At what biaxial strain in the (001) plane does the density of TiAl (P4/mmm) reach 3.916 g/cm³, to within 0.010 g/cm³? This is answered with a series of optB88-vdW calculations in VASP 6.6.1. The permitted settings are fixed at -3, -1.5, 0, +1.5 and +3 %, and no other values can be requested.

A first calculation at +1.5 % returns 3.805 g/cm³. At this point the result is too low. It is known that stretching a crystal usually lowers its density, so the search moves to -1.5 %, obtaining 3.912 g/cm³. That is within the tolerance of the target value, and no further runs are needed.